The aim is to find, among 13 films that contain sodium, one with an ionisation energy of 6.934 eV, within 0.200 eV. Candidates are calculated one after the other with HSE06@PBE in GPAW. Before these calculations, all structures had been relaxed with LDA. Previous calculations provide the following band gap for the candidates.

| candidate | crystal structure | film | band gap (eV) |
|---|---|---|---|
| NaLiNb2O6(0001) | – | 9 Å, Na at the surface | 5.5 |
| NaYAsBr(11-20) | R3m | 12.4 Å | 2.4 |
| NaSnP(11-20) | P6_3mc | 7.7 Å | 1.6 |
| KNa2AgH4(110) | – | 10 Å, Ag at the surface | 2.2 |
| NaF(001) | rock salt | 4.5 Å | 7.7 |
| KNa2TlH4(110) | – | 10 Å, Tl at the surface | 2.2 |
| RbKNa2H4(110) | – | 10 Å, Rb at the surface | 3.2 |
| NaNbO3(11-20) | R3c | 10.8 Å | 4.5 |
| Na2S(110) | antifluorite | 20.3 Å | 3.4 |
| NaCNO(11-20) | R3m | 5.2 Å | 5.7 |
| Na2BrCl(11-20) | R-3m | 8.0 Å | 5.2 |
| KNaH2(110) | – | 10 Å, K at the surface | 3.8 |
| Na4Br2O(001) | I4/mmm | 21.8 Å | 3.8 |

Earlier results for films that contain sodium show that those with a larger band gap mostly have a higher ionisation energy. This guides the choice of candidates. The search starts with KNa2TlH4(110), which gives 3.797 eV. Below target, so the next candidate is NaCNO(11-20), with a larger band gap of 5.7 eV. It gives 6.920 eV. The search ends with this crystal.